## Biaxial strain in the (001) plane and the volume per atom of ThAu (Cmcm)

We look for the biaxial strain in the (001) plane that brings the volume per atom of ThAu (Cmcm) to 26.195 Å³ (tolerance 0.060 Å³), calculating with r2SCAN in the unnamed plane-wave code. Settings available for runs: -3, -1.5, 0, +1.5 and +3 %. Intermediate values are not covered.

At 0 %, the calculation gives 26.078 Å³. The value so far is too low. Since stretching a crystal usually gives it more volume, the next setting is +3 %, which gives 26.636 Å³. Between 0 % and +3 % lies the target, so we run at +1.5 %, which gives 26.381 Å³. No setting reaches the target. 0 % and +1.5 % are neighbouring settings whose results bracket 26.195 Å³, but neither lies within the tolerance. The closer one is 0 %, with 26.078 Å³. A straight line between the two results reaches the target at about +0.6 %.

The table below lists all runs described above, in the order in which they were made.

| strain (%) | volume per atom (Å³) |
|---|---|
| 0 | 26.078 |
| 3 | 26.636 |
| 1.5 | 26.381 |